Using PET-OMat-S in UPET 0.3.1, I calculate the transverse speed of sound of 10 crystals that contain indium one at a time until one gives 4.11 km/s within 0.05 km/s. Each candidate's mean atomic mass is known beforehand and appears below.

| candidate | mean atomic mass (u) |
|---|---|
| GaIn2Sb3 (P3m1) | 110.77 |
| AlInSbAs (Pmm2) | 84.62 |
| Al5Ga3In2Sb10 (Pm) | 89.57 |
| Al3GaIn2P6 (Cm) | 47.18 |
| ScAlIn2N4 (Fmmm) | 44.70 |
| GaInSbN (P4/mmm) | 80.08 |
| In2Rh (P4/mmm) | 110.85 |
| In2Ni3PBr (R3m) | 73.80 |
| Al2In4Sb3P3 (P3m1) | 80.95 |
| GaIn3Sb2AsP (Pm) | 95.45 |

In earlier results for crystals that contain indium, the transverse speed of sound mostly falls as the mean atomic mass rises, so a higher mean atomic mass points to a lower transverse speed of sound. I picked candidates on that basis. AlInSbAs comes first, and its transverse speed of sound is 2.35 km/s. That is too low, so I take a crystal with a lower mean atomic mass next: ScAlIn2N4, with 44.70 u. It gives 4.09 km/s. This crystal meets the target of 4.11 km/s, which ends the search.